Among 13 films that contain germanium, I looked for one with an ionisation energy of 4.786 eV within 0.100 eV, calculating the ionisation energy with PBEsol in Quantum ESPRESSO for one candidate at a time. The following table gives the previously calculated band gap for each candidate.

| candidate | crystal structure | film | band gap (eV) |
|---|---|---|---|
| SnGeSiC(11-20) | P3m1 | 3.7 Å | 0.75 |
| CaLi2GeO4(100) | I-42m | 12.8 Å | 3.57 |
| GeS(11-20) | R3m | 3.8 Å | 1.01 |
| Al2Ga2GeO8(001) | C2/m | 15.2 Å | 1.48 |
| Si5Ge4C(100) | Imm2 | 3.7 Å | 0.69 |
| Ge2SnTe2Se(010) | Cm | 8.3 Å | 0.30 |
| HfGeO4(001) | P2/c | 9.9 Å | 2.62 |
| GeSnTe2(010) | Cm | 6.4 Å | 0.24 |
| InAgGe2O6(11-20) | R-3 | 10.4 Å | 1.23 |
| Si3Ge2C(100) | I-4m2 | 5.5 Å, H-capped | 0.47 |
| GeSe(11-20) | R3m | 11.7 Å | 0.59 |
| Y2HfGeO7(010) | Cm | 13.9 Å | 3.67 |
| GeO2(101) | – | 7 Å, O at the surface | 2.26 |

I chose candidates using a trend seen in earlier results for films that contain germanium: those with a larger band gap mostly also have a higher ionisation energy.

1. The search opened with GeO2(101), which yielded 7.324 eV.
2. This is too high, so I turned to a crystal with a smaller band gap: GeSnTe2(010), whose band gap is 0.24 eV. It gave 4.513 eV.
3. Drawing a straight line through the two most recent points, I expect the target at a band gap of roughly 0.44 eV. I therefore calculated Si3Ge2C(100), whose band gap of 0.47 eV is the closest left, and obtained 4.147 eV.
4. With Si3Ge2C(100), the value went the wrong way, despite the rule of thumb. I conclude that the band gap is not all that counts, and I continued with the remaining candidates. With the result too low, I selected InAgGe2O6(11-20), which has a larger band gap of 1.23 eV. It yielded 6.909 eV.
5. A linear estimate from the last two results places the target near a band gap of 0.65 eV. The nearest remaining candidate is Si5Ge4C(100), with 0.69 eV, which gave 5.074 eV.
6. A straight line through the last two results puts the target at a band gap of about 0.61 eV. Of the remaining candidates, GeSe(11-20) comes closest, at 0.59 eV, and it gave 4.838 eV.

The crystal thus meets the criterion, and the search was complete after six runs.